Runs in GPAW with PBEsol are used to find the thickness of a film with (10-10) faces at which the band gap of CdS (wurtzite) comes to 1.418 eV, to within 0.030 eV. The available settings are 3.6, 7.2, 10.7 and 14.3 Å, and no others.

First run at 7.2 Å: the result is 1.572 eV. Too high. The direction is not yet known, so a second run is made at 14.3 Å. It gives 1.325 eV. The results at 7.2 Å and 14.3 Å bracket the target. At 10.7 Å, between them, the value is 1.418 eV. The result is within the tolerance. The search is complete after three runs.